Suppose we need the lattice parameter a of ZrHfCo4Si4 (Cmmm) to be 5.279 Å, within 0.006 Å. We find the share of Si replaced by Ge that achieves this by calculating with PBEsol in GPAW at one setting after another. The available settings are 0, 25, 50, 75 and 100 %. Any answer therefore has to be one of these values.

Our first calculation is at 25 %. The result is 5.263 Å. We are below the target. To learn which way to go, we need a second run, and at 75 % it gives 5.312 Å. The last two runs define a straight line, and it meets the target at about 41 %. Since 50 % is the nearest setting we can use, we run there and find 5.293 Å. Here the search stops without success. Settings 25 % and 50 % sit next to each other, and their results fall on either side of 5.279 Å, but neither is close enough. The nearer one is 50 %, which gave 5.293 Å. Drawing a straight line between the two results puts the target at roughly 38 %.